Task: find the share of Se replaced by Te at which the mean nearest-neighbour distance of Ga2SeS (single layer) reaches 2.3841 Å, within 0.0030 Å. Calculations with LDA in GPAW answer this. Permitted settings for the runs are 0, 25, 50, 75 and 100 %. Intermediate values are not available.

The search begins at 25 %, with a result of 2.3965 Å.

The value is above target. To find the direction, the next run is at 0 %: 2.3824 Å.

The result lies within the tolerance, and no further runs are needed.

The interpolated setting for exactly 2.3841 Å is about 3.0 %.